**Target density for Sc2AlN3 (I4/mmm) through adjustment of the biaxial strain in the (110) plane**

For Sc2AlN3 (I4/mmm), we search for the biaxial strain in the (110) plane that brings the density to 4.26 g/cm³ within 0.01 g/cm³. Each run is a PBE calculation in VASP 6.6.1. For this question the available settings are -2.4, -1.2, 0, +1.2 and +2.4 %. Intermediate values cannot be run.

A first run at 0 % yields 4.12 g/cm³. The result so far is too low, and stretching a crystal usually lowers its density. On that basis the search continues with -1.2 %, which returns 4.19 g/cm³.

Following a straight line through the last two runs leads to roughly -2.4 %. The closest available setting, -2.4 %, yields 4.26 g/cm³. With this result inside the tolerance, the search is complete. It took three runs in total.